Among 12 crystals of space group Pm that contain tin, one with a bulk modulus of 118.2 GPa, within 4.0 GPa, is sought. Calculations use SevenNet-l3i5 in SevenNet, one candidate per run. For each candidate, formation energy is already available from earlier calculations:

```
candidate	formation energy (eV/atom)
Si3Ge11Sn2	0.0553
Si3Ge3Sn2	0.0770
In3Ag2AuSn2	-0.0494
NbSi5SnC5	0.1158
Si3Sn2Pb3	0.3436
Cu9Ag3Sn4	0.0276
ZrHf2SnO8	-2.9590
Ni2Cu3AgSn2	-0.0301
SiGe2Sn3N8	0.0394
SiGeSnN4	-0.1883
GeSn5N8	0.2322
ZrHfGeSnO8	-2.4865
```

Earlier results for crystals of space group Pm that contain tin show that a higher formation energy mostly goes with a lower bulk modulus. This guides the choice among crystals of space group Pm that contain tin.

The first candidate is Cu9Ag3Sn4, with a bulk modulus of 98.5 GPa. To raise the value, a crystal with a lower formation energy is taken: SiGeSnN4, at −0.1883 eV/atom. Its result is 118.8 GPa. This is the crystal sought, and the search ends.